At which biaxial strain in its plane does TaMoS4 (single layer) have a film height of 3.02 Å? A deviation of up to 0.01 Å is accepted. The search uses PBEsol calculations run in GPAW. No runs can be made at settings other than 0, +1.5, +3 and +4.5 %.

A first run at 0 % gives 3.11 Å. Step one took the extreme setting. The value came out too high. This leaves settings on a single side. +1.5 % is chosen next. The result is 3.08 Å. A straight line through the last two runs reaches the target at about +4.5 %. The nearest available setting is +4.5 %. It gives 3.02 Å. At +4.5 % the value is 3.02 Å. This is close enough to 3.02 Å. In total, three runs were made.